The task is to find a biaxial strain in the (001) plane for MgZnAl4O8 (F-43m). At that biaxial strain in the (001) plane, the band gap should be 4.134 eV, within 0.020 eV. Calculations with PBEsol in GPAW 26.7.0 answer this. The settings at which a calculation may be performed are restricted to 0, +1.2, +2.4 and +3.6 %.

The search begins at 0 %. There the value is 4.367 eV. The first value was too high. It came from a setting at the end of the range. Every other setting lies on the same side. We try +2.4 % and get 4.138 eV. The target is 4.134 eV, and this is within the tolerance. We stop here.